Adjusting biaxial strain in the (0001) plane to reach a target maximum zone-centre phonon frequency without LO shift in ZnS (wurtzite)

Goal: find the biaxial strain in the (0001) plane at which the maximum zone-centre phonon frequency without LO shift of ZnS (wurtzite) equals 337 cm⁻¹ to within 1 cm⁻¹. Method: PBEsol calculations in VASP 6.6.1. The available settings are -2.4, -1.6, -0.8 and 0 %. Values between them cannot be run.

We start at -2.4 %. The result is 346 cm⁻¹. The result of the first run, made at the edge of the range of settings, was above the target. This leaves settings on one side only. Of these, -0.8 % is run next, with the result 340 cm⁻¹.

The linear estimate from the last two runs is about 0.00 %. At 0 %, the nearest available setting, the result is 337 cm⁻¹. The result meets the target of 337 cm⁻¹ within the tolerance. The search stops here.